Which of 8 crystals of space group R3m that contain iodine has a density of 3.0 g/cm³, within 0.1 g/cm³? The density is calculated for one candidate at a time, with PET-OMat-S+D3(BJ) in UPET 0.3.1.

The mean atomic mass is already known for every candidate:

```
candidate  mean atomic mass (u)
Rb2SI3Br3                  91.5
Cd2PI                      95.7
Mg2PbI6                   113.0
InAgAsI                   106.1
Cd2AsI                    106.7
Mg2PI                      51.6
Rb2IBrO6                   47.4
Mg2AsI                     62.6
```

Known trend for crystals of space group R3m that contain iodine: mean atomic mass and density mostly rise together. The choice of candidates follows this.

Rb2SI3Br3 is calculated first. It gives 4.3 g/cm³.

Too high. So the next pick has a lower mean atomic mass. Mg2PI, with 51.6 u, gives 3.0 g/cm³.

The target was 3.0 g/cm³. This crystal meets it. No further candidates are needed.